We search for the pressure at which the volume per atom of NiSi (Pnma) reaches 11.770 Å³ within 0.020 Å³, using r2SCAN calculations in VASP. The available settings are limited to 0, 2, 4, 6 and 8 GPa.

A first run at 8 GPa gives a value of 11.414 Å³.

The current value is too low. Since pressure lowers the volume per atom, the next run uses 4 GPa and gives 11.643 Å³.

A linear estimate from the last two runs places the target near 1.8 GPa. We run the closest available setting, 2 GPa, and obtain 11.765 Å³.

This satisfies the tolerance, and the search concludes.